The aim is to find the thickness of a film with (101) faces at which the mean nearest-neighbour distance of YB2C2 (P4/mbm) reaches 1.677 Å, within 0.002 Å. Calculations with PET-OMat-S in UPET are used to answer this. Runs can be carried out at 5.8, 7.3, 8.8 and 10.2 Å, and at no other settings.

For the first run, at 7.3 Å, the value obtained is 1.692 Å. The value is too high. Since one run alone does not indicate the direction, a second calculation follows at 8.8 Å, yielding 1.701 Å. The previous step was in the wrong direction. A run on the opposite side, at 5.8 Å, yields 1.677 Å. Since the target of 1.677 Å is met within the tolerance, the search stops here.